The candidates are 10 crystals of space group Amm2. The goal is a net spin moment per atom of 0.89 μB, within 0.03 μB. We calculate the net spin moment per atom of one candidate after another, with PBE in GPAW. The geometries used here were relaxed with another method, PBEsol.

Each candidate has a known density of states near the Fermi level from earlier calculations. See the table.

| candidate | DOS within 0.2 eV of the Fermi level (states/eV per atom) |
|---|---|
| Y2Mn2AlSb | 1.24 |
| TiNbAl3Co | 0.73 |
| Cr3Fe3Sn2 | 0.83 |
| TiAl3CoW | 0.64 |
| TiAlBi2O6 | 0.37 |
| In2Co3Ni | 1.31 |
| Mn2Fe5Ni | 1.54 |
| TiTaAl3Co | 0.72 |
| Y2AlFe2Sb | 0.97 |
| Fe3Pt2Re3 | 0.80 |

Earlier results for crystals of space group Amm2 show that a higher density of states near the Fermi level mostly goes with a larger net spin moment per atom. We use this to choose.

First candidate: Mn2Fe5Ni. Result: 1.64 μB. Above the target. The next candidate, Y2AlFe2Sb, has a lower density of states near the Fermi level of 0.97 states/eV per atom. It gives 0.41 μB. A linear estimate from the last two results gives a density of states near the Fermi level of about 1.19 states/eV per atom. The closest remaining candidate is Y2Mn2AlSb (1.24 states/eV per atom). Its result is 0.89 μB. This crystal fits. The search stops here.